## The maximum zone-centre phonon frequency without LO shift of crystals of space group P-3m1: looking for a match

Here we ask which of 10 crystals of space group P-3m1 comes within 20.00 cm⁻¹ of a maximum zone-centre phonon frequency without LO shift of 503.13 cm⁻¹. Calculations with PET-OMat-S in UPET are run for one candidate after another. From earlier calculations, we already know the bulk modulus of each candidate. The table below lists these values.

```
candidate  bulk modulus (GPa)
ScTiAl2O6               195.0
HfTiN2                  231.7
CaMg2Bi2                 34.5
CdPb2Te3                 39.2
Co2RuSi6                153.3
MgSb2C2                  31.2
ZrTa2N3                 290.5
BaSrSi4                  51.7
Cr2Si                   150.3
ZrTa5C6                 292.1
```

Earlier results show that, for crystals of space group P-3m1, the maximum zone-centre phonon frequency without LO shift is mostly higher where the bulk modulus is higher. This is the rule we use to pick candidates.

The first candidate is Co2RuSi6, and its maximum zone-centre phonon frequency without LO shift comes out at 355.51 cm⁻¹.

The value lies below the target, so we turn to HfTiN2, whose bulk modulus of 231.7 GPa is higher. It comes out at 507.49 cm⁻¹.

This is the crystal that meets the target, found after two runs.